We want the pressure at which CoNi2Si6 (Immm) has a volume per atom of 12.660 Å³, to within 0.030 Å³, and we find it with MACE-MPA-0 calculations in MACE 0.3.16. The choice is limited to the settings that can actually be calculated, namely 0, 2.5, 5 and 10 GPa.

The first run, at 0 GPa, gives 13.227 Å³.

Physics gives a clear hint here, since pressure lowers the volume per atom. As the value so far is too high, the next step is 5 GPa, which yields 12.906 Å³.

A linear estimate from the last two runs points to about 8.8 GPa. The nearest setting we can use is 10 GPa, and it gives 12.639 Å³.

This is close enough to the target of 12.660 Å³, and the search stops.